At what share of Se replaced by S does the lattice parameter a of PbSe (rock salt) come to 6.0439 Å, within 0.0100 Å? To find out, calculations were run with rVV10+SOC in the unnamed code. Calculations are available only at the settings 0, 25, 50, 75 and 100 %.

Starting at 25 %, the calculation produces 6.1810 Å. The value is above the target, and one result alone does not indicate the direction to go. A second run at 75 % gives 6.0762 Å. A linear estimate from the last two results places the target near 90 %. The closest setting that can be used is 100 %, and it yields 6.0205 Å. Between the neighbouring settings 75 % and 100 %, the result passes the target of 6.0439 Å, but neither setting gives a value within the tolerance. The closest result, 6.0205 Å, belongs to 100 %. A linear estimate between the two puts the target at about 89 %.